At which share of Y replaced by Lu does YBiO3 (P3m1) reach a band gap of 2.232 eV, within 0.020 eV? We answer that by running SCAN calculations in VASP 6.6.1. The structures themselves were relaxed beforehand with PBE. The runs are limited to 0, 33.3, 66.7 and 100 %, with nothing in between.

At 66.7 %, the result is 2.368 eV.

That's too high, and from one run we can't tell which way to go, so we try 0 %. It gives 2.648 eV.

A linear estimate based on the last two runs says about 99 %. The nearest setting we have is 100 %, giving 2.226 eV.

That lands inside the tolerance around the target of 2.232 eV, so we stop.

The table below lists every run described so far, in the order it was made.

```json
[
  {"share replaced (%)": 66.7, "band gap (eV)": 2.368},
  {"share replaced (%)": 0, "band gap (eV)": 2.648},
  {"share replaced (%)": 100, "band gap (eV)": 2.226}
]
```